The question here is which of 9 silver-doped crystals has a change in volume per atom of 2.9 %, within 0.1 %. The change in volume per atom is calculated one candidate at a time with PET-MAD-S 1.6 in UPET. For each candidate, the distance to the site's neighbours is already known from previous calculations. The values are:

<table>
<tr><th>candidate</th><th>crystal structure</th><th>defect</th><th>mean distance to neighbours (Å)</th></tr>
<tr><td>Mg5Zn</td><td>P2/m</td><td>Ag-doped, cell of 24 atoms</td><td>3.05</td></tr>
<tr><td>CuSe2</td><td>Pnnm</td><td>Ag-doped, cell of 24 atoms</td><td>2.71</td></tr>
<tr><td>Ir3W</td><td>P6_3/mmc</td><td>Ag-doped, cell of 24 atoms</td><td>2.77</td></tr>
<tr><td>CoPtSi2</td><td>Pmn2_1</td><td>Ag-doped, cell of 32 atoms</td><td>2.61</td></tr>
<tr><td>Ti4O5</td><td>I4/m</td><td>Ag-doped, cell of 36 atoms</td><td>2.33</td></tr>
<tr><td>Au2Bi</td><td>cubic Laves</td><td>Ag-doped, cell of 24 atoms</td><td>3.29</td></tr>
<tr><td>LiAl</td><td>Fd-3m</td><td>Ag-doped, cell of 32 atoms</td><td>2.74</td></tr>
<tr><td>W</td><td>bcc</td><td>Ag-doped, cell of 32 atoms</td><td>2.79</td></tr>
<tr><td>V</td><td>bcc</td><td>Ag-doped, cell of 54 atoms</td><td>2.68</td></tr>
</table>

Earlier results for silver-doped crystals show that those with a larger distance to the site's neighbours mostly have a smaller change in volume per atom. This guides the choice of the next candidate.

The first candidate is Ag-doped W, and its change in volume per atom comes out as 0.2 %.

Since the value is too low, the next candidate is Ag-doped Ti4O5, with a smaller distance to the site's neighbours of 2.33 Å. Its result is 2.9 %.

Since this is within the tolerance of the target, no further crystals need to be examined.